We searched 11 crystals of space group Pm that contain germanium for a crystal whose density equals 9.983 g/cm³ to within 0.200 g/cm³, calculating one candidate at a time with PET-OMat-S in UPET. For all candidates, the mean atomic mass had been determined previously. The values are listed below.

| candidate | mean atomic mass (u) |
|---|---|
| SiGe5N8 | 35.9 |
| NiPt3Si2Ge2 | 105.7 |
| CoPd3Si3Ge | 66.9 |
| Ni2PtIrSi3Ge | 82.7 |
| CoPd4PtSiGe2 | 94.8 |
| NiIrSiGe | 87.9 |
| W3MoSi7Ge | 76.4 |
| Pd3Pt3SiGe2 | 119.8 |
| CoPt3Si2Ge2 | 105.7 |
| GaGeSnSb3Te8 | 117.7 |
| Zr4Pd3PtSi2Ge2 | 90.1 |

Candidates were selected using the trend found earlier for crystals of space group Pm that contain germanium: a higher mean atomic mass mostly came with a higher density.

A first calculation for Pd3Pt3SiGe2 yielded a density of 12.884 g/cm³.

The next candidate, NiIrSiGe, was chosen for its lower mean atomic mass of 87.9 u, because the previous value was too high. It gave 10.215 g/cm³.

According to a linear estimate, the target corresponded to a mean atomic mass of about 85.1 u. The next candidate was Ni2PtIrSi3Ge (82.7 u), which gave 9.902 g/cm³.

This value agreed with the target of 9.983 g/cm³ within the tolerance, and the crystal was taken as the one sought.